Runs with rigid-ion Morse in LAMMPS 22 Jul 2025 are used to find the biaxial strain in the (001) plane at which Si3GeO8 (C2) has a density of 2.76 g/cm³, to within 0.02 g/cm³. Calculations are available only at the following settings: -2.4, -1.2, 0, +1.2 and +2.4 %.

A first calculation at −2.4 % gives 2.88 g/cm³. As the result to date is too high, and because stretching a crystal usually lowers its density, the search moves to 0 %. This gives 2.72 g/cm³. The target is enclosed by the runs at −2.4 % and 0 %, so the search moves to −1.2 %. This gives 2.81 g/cm³. Between the adjacent settings −1.2 % and 0 % the result passes through the target of 2.76 g/cm³, but neither value is within the tolerance, so no setting is found. Of the two, 0 % comes closest, at 2.72 g/cm³. By linear interpolation the target corresponds to approximately −0.5 %.